### Step by step: screening crystals of three elements for their band gap

Here we search 9 crystals of three elements for one with a band gap of 2.75 eV, with a tolerance of 0.20 eV. Each step is a GLLB-SC calculation in GPAW for a single candidate. The geometry of each crystal comes from an earlier relaxation with r2SCAN, a separate method. Each candidate's mean atomic mass is known in advance and appears in the table.

| candidate | structure | mean atomic mass (u) |
|---|---|---|
| CaHgF4 | P4/nmm | 53 |
| Sc2C3N6 | C2/m | 19 |
| In3AsP2 | P3m1 | 80 |
| Ga2TeS2 | I4_1md | 66 |
| MgCd2S3 | Cmc2_1 | 58 |
| Ga3BN4 | P-43m | 35 |
| SnSiO4 | Pmma | 35 |
| B2SbP | R3m | 44 |
| BaAsH | R3m | 71 |

For crystals of three elements, earlier results suggest that a higher mean atomic mass usually goes with a smaller band gap. This helps us decide which candidate to try. Our first calculation is for Ga2TeS2, with a result of 3.56 eV. Too high. The next candidate should have a higher mean atomic mass, so we take In3AsP2, at 80 u, and get 0.73 eV. From a linear estimate through the last two points, the target lay near a mean atomic mass of 70 u. The nearest candidate left was BaAsH, with 71 u. Its result was 1.79 eV. The search is now finished, and it has not found the crystal we were after. From the rule behind the search and the values computed so far, the mean atomic mass should fall between 66 u and 71 u. Checking the remaining candidates shows that none of them is in this range. The nearest result came from Ga2TeS2, at 3.56 eV.